Among 12 point defects in crystals that contain indium, one with a substitution energy of 2.06 eV, within 0.10 eV, was to be found. Candidates were calculated one at a time with r2SCAN in VASP 6.6.1.

The distance to the site's neighbours of each candidate is known from earlier calculations and is listed below.

| candidate | crystal structure | defect | mean distance to neighbours (Å) |
|---|---|---|---|
| GaIn3Br3 | Pm-3m | Sn-doped, cell of 28 atoms | 3.066 |
| In | I4/mmm | Bi-doped, cell of 32 atoms | 3.398 |
| In3Sb2P | P3m1 | S-doped, cell of 24 atoms | 2.691 |
| CuInS2 | I-42d | As-doped, cell of 32 atoms | 2.455 |
| Al3InSb3As | R3m | Zn-doped, cell of 32 atoms | 2.608 |
| In2CdSe4 | P-42m | S-doped, cell of 28 atoms | 2.519 |
| AlIn4Sb4As | R3m | Hg-doped, cell of 30 atoms | 2.780 |
| Ga4InN5 | I-4 | Se-doped, cell of 30 atoms | 2.381 |
| InP | zinc blende | Re-doped, cell of 32 atoms | 2.310 |
| In2AsP | Pmn2_1 | Sb-doped, cell of 32 atoms | 2.774 |
| Al2GaIn3N6 | P3m1 | Zn-doped, cell of 36 atoms | 2.018 |
| GaInO3 | R3c | Ge-doped, cell of 40 atoms | 1.945 |

Among point defects in crystals that contain indium, earlier results indicate that the substitution energy is mostly lower where the distance to the site's neighbours is larger. This served as a guide in the search. First, S-doped In3Sb2P was calculated, with a result of -0.30 eV. Too low a result was obtained, and the next candidate, Ge-doped GaInO3, was picked for its smaller distance to the site's neighbours of 1.945 Å. Its result is 2.07 eV. This crystal is therefore the one that was looked for, and the search was ended there.